We seek the biaxial strain in the (11-20) plane at which Zr5HfN6 (P-6m2) has a density of 8.40 g/cm³, within 0.03 g/cm³. The answer comes from PBE calculations in VASP. Only the settings -2.4, -1.2, 0, +1.2 and +2.4 % are available for runs.

First, a run at 0 %. It gives 8.25 g/cm³. A value that is too low calls for a change of setting. Since stretching a crystal usually lowers its density, the change went toward -2.4 %. This gave 8.54 g/cm³. Drawing a straight line through the last two results gives about -1.2 %. The run at -1.2 %, the nearest setting, yields 8.39 g/cm³. This is close enough to the target of 8.40 g/cm³. The search stops here.